We want the strain along [100] under uniaxial stress that brings the mean nearest-neighbour distance of Si5Ge6Sn (Pm) to 2.4119 Å. A deviation of up to 0.0004 Å is accepted. The runs use PET-OMAD-S, in UPET. Runs are only possible at -1.6, -0.8, 0, +0.8 and +1.6 %.

At +1.6 %, the starting point, the value is 2.4128 Å. The current value is too high. It is known that stretching a crystal usually moves its atoms apart. This points towards +0.8 %, which gives 2.4109 Å. The search ends without a match. Results for the neighbouring settings +0.8 % and +1.6 % bracket 2.4119 Å, but neither is close enough. We keep +1.6 %, which gives 2.4128 Å. A straight line between them meets the target near +1.22 %.